At which strain along [0001] under uniaxial stress does the density of Li3ZnSn (R3m) reach 3.949 g/cm³, within 0.007 g/cm³? We answer this with PET-MAD-S 1.6 calculations in UPET. Only the settings 0, +1.2, +2.4 and +3.6 % are admissible for the calculations.

A first calculation at 0 % returns 4.078 g/cm³. The value obtained so far is too high. It is known that stretching a crystal usually lowers its density, so the search moves to +2.4 % and obtains 3.989 g/cm³.

From a straight line through the last two runs, the target lies near +3.5 %. Running at the nearest setting, +3.6 %, yields 3.946 g/cm³. The search is complete after three runs, since this value matches the target within the tolerance.